For Hf2TiS6 (single layer), the film height is to be brought to 2.993 Å, within 0.005 Å, by varying the biaxial strain in its plane. Calculations with PET-OMat-S in UPET 0.3.1 supply the values. No setting other than -1.5, -0.75, 0, +0.75 and +1.5 % is available for a run.

A first calculation at 0 % yields 2.943 Å. The result lies below the target. To learn which way to move, a second run is made at -0.75 %. It gives 2.968 Å. A straight line through the last two runs reaches the target at about -1.50 %. The nearest available setting is -1.5 %, which gives 2.994 Å. The search ends here, after three runs. The result is within the tolerance.